Crystals of space group P3m1 that contain oxygen: search by density

Among 10 crystals of space group P3m1 that contain oxygen, one with a density of 5.9 g/cm³ (tolerance 0.1 g/cm³) is wanted. Candidates are calculated singly with PBEsol in VASP 6.6.1.

For all candidates, the mean atomic mass is known in advance:

\begin{tabular}{lr}
\hline
candidate & mean atomic mass (u) \\
\hline
InCdCuO3 & 56.46 \\
GaCdCuO3 & 48.95 \\
CuHgO2 & 74.03 \\
ScInO3 & 41.55 \\
NaYSO & 39.99 \\
LaYAl2O6 & 37.78 \\
AlCdCuO3 & 41.82 \\
MgMn4Cd3O8 & 44.33 \\
Ce2LuYO6 & 64.01 \\
BeCu3O4 & 32.96 \\
\hline
\end{tabular}

Earlier results for crystals of space group P3m1 that contain oxygen show that those with a higher mean atomic mass mostly have a higher density. This guides the choice of the next candidate.

We start with AlCdCuO3. Its density comes out as 6.6 g/cm³.

That is too high, so a crystal with a lower mean atomic mass comes next: NaYSO, with a mean atomic mass of 39.99 u. It gives 2.7 g/cm³.

That is too low, so a crystal with a higher mean atomic mass comes next: ScInO3, with a mean atomic mass of 41.55 u. It gives 5.9 g/cm³.

The search therefore ends here, with this crystal as the one sought.